### Required pressure for a target mean nearest-neighbour distance in Na5LiS6 (Amm2)

This memo tracks a search on Na5LiS6 (Amm2). The pressure is varied until the mean nearest-neighbour distance is 2.4899 Å within 0.0020 Å. All runs use PBE in the unnamed code. We can run at 0, 0.5, 1 and 2 GPa and at no other setting.

The first run is at 2 GPa. It gives 2.4650 Å. The value so far is too low. Since pressure usually brings the atoms closer together, the next setting is 1 GPa. It gives 2.4793 Å. The step was too small. Going further, to 0 GPa, gives 2.4943 Å. A straight line through the last two runs reaches the target at about 0.29 GPa. The nearest available setting is 0.5 GPa. It gives 2.4866 Å. No setting meets the tolerance. The target 2.4899 Å lies between the results for 0 GPa and 0.5 GPa, two neighbouring settings. Neither is close enough. The nearest is 0.5 GPa, with 2.4866 Å. A straight line between the two results reaches the target at about 0.29 GPa.